# Search among crystals that contain lithium for a given elastic constant C12

Goal: among 13 crystals that contain lithium, find one with an elastic constant C12 of 31.3 GPa within 3.0 GPa. The elastic constant C12 is computed with MACE-MPA-0 in MACE for one candidate after another. For each candidate, the mean nearest-neighbour distance is known from earlier calculations:

| candidate | structure | mean nearest-neighbour distance (Å) |
|---|---|---|
| LiInTl2Cl6 | P-3m1 | 2.7031 |
| LiCdPO4 | I-4 | 1.7182 |
| Li7Mg | P-6m2 | 3.0401 |
| LiTa2AgO6 | R3 | 2.0111 |
| LiMg2Ag | Heusler | 2.8888 |
| Li4MgP2 | R-3m | 2.4991 |
| Na2Li2Ta3NbO12 | R3 | 1.9921 |
| Li2TaNbO6 | P4/m | 2.0722 |
| LiMg2InS4 | I-42m | 2.4625 |
| LiFePt2 | P4/mmm | 2.6425 |
| CaLi4ZnSn2 | R-3m | 2.8028 |
| LiCr4AlS8 | F-43m | 2.3430 |
| Li6NiCl8 | Fm-3m | 2.5073 |

Earlier results for crystals that contain lithium show that those with a larger mean nearest-neighbour distance mostly have a lower elastic constant C12. This relation guides the choice among the candidates.

First run: Na2Li2Ta3NbO12, giving 46.3 GPa. Above the target, so next comes Li2TaNbO6, whose mean nearest-neighbour distance is larger at 2.0722 Å. It gives 96.2 GPa. This is against the rule of thumb: Li2TaNbO6 lies further from the target than before. Other factors besides mean nearest-neighbour distance play a part, so I keep searching. Since the result is above the target, I picked a crystal with a larger mean nearest-neighbour distance: LiMg2Ag, at 2.8888 Å. It gives 33.4 GPa. That is within tolerance of the target, so this is the crystal the search was for.